Using PBE in the unnamed plane-wave code, we calculate the volume per atom of 16 crystals of space group P-3m1 one after another until one reaches 14.94 Å³ within 1.00 Å³. We list the known mean atomic mass of all candidates below.

| candidate | mean atomic mass (u) |
|---|---|
| Li3Os | 52.76 |
| GaO3 | 29.43 |
| Ir2Ru | 161.84 |
| MnF2 | 30.98 |
| Zr2Si3 | 53.34 |
| NbPdSe4 | 85.87 |
| As2I3 | 106.11 |
| ZrTi2C3 | 37.17 |
| Cs2Cl3 | 74.43 |
| Cs3Ga | 117.11 |
| GeSn2 | 103.35 |
| LiTaO2 | 54.97 |
| RbNbP2 | 60.08 |
| ZnBe2Te2O | 59.10 |
| As3P2 | 57.34 |
| AlAs5 | 66.93 |

Earlier results for crystals of space group P-3m1 show that those with a higher mean atomic mass mostly have a larger volume per atom, and this trend guides the choice among the candidates.

A first calculation for ZnBe2Te2O gives 20.77 Å³. Being above the target, this points to a crystal with a lower mean atomic mass, and Li3Os, at 52.76 u, yields 15.13 Å³. The result identifies this crystal as the one sought.